The search looked for a Young's modulus of 39.91 GPa, within 4.00 GPa, among 12 crystals that contain tin. Each candidate was calculated in turn in UPET 0.3.1 at the PET-OMat-S level.

The mean nearest-neighbour distance of each candidate, known from earlier calculations, was as follows.

| candidate | structure | mean nearest-neighbour distance (Å) |
|---|---|---|
| Ni2CuSn | Amm2 | 2.57 |
| Si2Ge3Sn2C | R3m | 2.39 |
| Sn6SbAs3 | R-3m | 2.96 |
| Si6Ge5Sn5 | Cm | 2.50 |
| Na2CoSnO4 | C2/m | 2.19 |
| TiSn3S8 | R-3m | 2.53 |
| Co7Sn4 | P-6m2 | 2.50 |
| CuPdSn2 | P-3m1 | 2.70 |
| GaCu4Ag2Sn | Amm2 | 2.62 |
| Al3Cu12Sn | P-6m2 | 2.58 |
| SiSn3Pb2 | Cm | 2.75 |
| Nb2SnC | P6_3/mmc | 2.41 |

In earlier results for crystals that contain tin, those with a larger mean nearest-neighbour distance tended to have a lower Young's modulus. Candidates were chosen with this in mind.

The search began with Si2Ge3Sn2C, which gave 44.66 GPa. Too high. The search moved to a larger mean nearest-neighbour distance and chose Nb2SnC, at 2.41 Å, which gave 213.90 GPa. Against expectation, Nb2SnC moved the result away from the target, showing that the mean nearest-neighbour distance did not settle the matter. A candidate with a larger mean nearest-neighbour distance was needed because the result was too high. Sn6SbAs3, with 2.96 Å, gave 15.26 GPa. Since the value fell short of the target, the next candidate was SiSn3Pb2, with a smaller mean nearest-neighbour distance of 2.75 Å. Its result was 40.95 GPa. The crystal therefore met the requirement, and the search stopped here.